The volume per atom of 14 crystals that contain lanthanum is calculated one by one with PBE in Quantum ESPRESSO until one comes to 11.52 Å³ within 0.60 Å³. For every candidate the mean atomic mass is available beforehand:

| candidate | structure | mean atomic mass (u) |
|---|---|---|
| La2LuYO6 | Pm | 63.77 |
| La2ZnO4 | Cmce | 58.17 |
| La4Zn8AsP3C4 | I4mm | 64.73 |
| RbSrLaTeO6 | F-43m | 53.56 |
| La3InN | Pm-3m | 109.11 |
| LaYNi2Se6 | P4/mmm | 81.90 |
| Ba2La2CuO6 | I4/mmm | 64.73 |
| LaYCu2O4 | C2/m | 52.36 |
| LaFeO3 | R-3c | 48.55 |
| La2VCrO6 | P4/mmm | 47.68 |
| KLaTi2O6 | P4/mmm | 36.97 |
| LaMgHg2 | Heusler | 141.10 |
| LaBi3 | Cu3Au type | 191.46 |
| La2BiO2 | I4/mmm | 103.76 |

Earlier results for crystals that contain lanthanum show that those with a higher mean atomic mass mostly have a larger volume per atom. This trend guides the choice of candidates, and it applies only to crystals that contain lanthanum.

The search begins with LaFeO3, whose volume per atom comes out at 12.28 Å³.

The result exceeds the target. Next is La2VCrO6, whose mean atomic mass is lower at 47.68 u, and it gives 11.94 Å³.

With this result the crystal meets the target of 11.52 Å³, after two runs in all.